We want to find the thickness of a film with (110) faces at which the minimum direct gap of Na2Se (antifluorite) comes to 2.010 eV, to within 0.006 eV, and use PBE calculations in VASP 6.6.1 for this purpose. The calculations can only be run at the following settings: 4.8, 9.7, 14.5 and 19.4 Å.

The first run, at 4.8 Å, gives 2.145 eV. Since the first run, made at the end of the range, gave a value that was too high, every setting that could lower it lies on the same side. We take 9.7 Å next and find 2.074 eV. The last step went the right way but not far enough, so the next run is at 19.4 Å, further on. It gives 2.007 eV. The result therefore meets the target of 2.010 eV within the tolerance, and we end the search.